The question is at which strain along [100] under uniaxial stress the volume per atom of HfVO4 (Cmmm) reaches 11.55 Å³, within 0.01 Å³. This can be answered with calculations using PBE in SIESTA. Of all the settings one might want, only -0.8, 0, +0.8 and +1.6 % can actually be computed.

The first run, at +0.8 %, gives 11.50 Å³. So far the result is too low, and because stretching a crystal usually gives it more volume, the search moves to +1.6 %. That run gives 11.55 Å³. That is within tolerance of the target, so the search stops here.